# Search over biaxial strain in the (10-10) plane for a target mean nearest-neighbour distance in AlGa2As3 (P3m1)

Calculations with PBE+D4 in VASP are used to find the biaxial strain in the (10-10) plane at which the mean nearest-neighbour distance of AlGa2As3 (P3m1) equals 2.433 Å to within 0.002 Å. Runs can only be made at the following settings: -2.4, -1.6, -0.8 and 0 %.

Run 1 at -1.6 %: 2.429 Å. Status: the value is too low. It is known that stretching a crystal usually moves its atoms apart. Setting -0.8 % lies on the side this indicates, and its result is 2.440 Å. Neither -1.6 % nor -0.8 % gives a result within tolerance, although the target of 2.433 Å lies between them and no setting exists in between. The better of the two is -1.6 %, at 2.429 Å. A linear estimate places the target at approximately -1.31 %.